Among 15 crystals that contain cadmium, we seek one whose band gap is 2.32 eV, to within 0.20 eV. Runs in GPAW with HSE06@PBE give the band gap candidate by candidate. These calculations use structures relaxed earlier with PBEsol.

The table gives the known mean atomic mass of each candidate.

```
candidate        structure  mean atomic mass (u)
MgZnCd2Te4          P222_1                103.11
BaCd2P2              P-3m1                 84.82
Cd6Te4SeS               Cm                107.99
CdPb2Cl6             P-31m                 82.17
MgCd5TeSe5              Cm                 92.40
Mg3Zn3Cd4Hg2S12       P31m                 62.69
Zn3CdF8               C2/m                 38.38
Cd3S3O10              P2_1                 37.09
ZnCd5Se6                R3                 91.77
CdHBrO              P6_3mc                 52.33
ZnCd3Te2Se2           Cmm2                101.97
CdPbS2                R-3m                 95.93
MgZn2Cd3S6            P3m1                 57.05
CaCdF4                Cmmm                 38.08
Mg2ZnCdO4             R-3m                 36.30
```

For crystals that contain cadmium, earlier results link a higher mean atomic mass to a smaller band gap in most cases. The search uses this to pick candidates.

The search begins with ZnCd3Te2Se2, whose band gap is 1.33 eV. The result falls short of the target. We move to a lower mean atomic mass and pick BaCd2P2 (84.82 u), which gives 1.50 eV. Since the value is too low, we choose Mg3Zn3Cd4Hg2S12, whose mean atomic mass is lower at 62.69 u. Its result is 2.34 eV. This is the crystal sought. The search takes three runs in all.